Target: a volume per atom of 13.37 Å³ for Al3Cu3Ru4 (Cm), to within 0.01 Å³, by varying the biaxial strain in the (001) plane. Calculations were done with PET-OMat-S in UPET 0.3.1. The settings open to us are limited to -0.8, 0, +0.8 and +1.6 %.

We started at 0 %, which gives 13.29 Å³.

Because stretching a crystal usually gives it more volume, a result that is too low calls for a move towards +1.6 %. That run gives 13.36 Å³.

That falls within the tolerance, which ends the search after two runs.